Share of Ni replaced by Pt needed for a given density of states near the Fermi level of Ta2Ni (I4/mcm)

The question is at which share of Ni replaced by Pt the density of states near the Fermi level of Ta2Ni (I4/mcm) reaches 0.74 states/eV per atom, within 0.01 states/eV per atom. Calculations with r2SCAN in the unnamed code answer it. Runs are available only at 0, 25, 50, 75 and 100 %.

The first run, at 100 %, gives 0.68 states/eV per atom. The starting setting was the most extreme one available. Its value fell short of the target. Settings on the far side do not exist, so the search moved the other way. With 75 %, the value is 0.72 states/eV per atom. The last step went the right way but not far enough. The next run is at 50 %. It gives 0.74 states/eV per atom. No further runs are needed. The tolerance is met.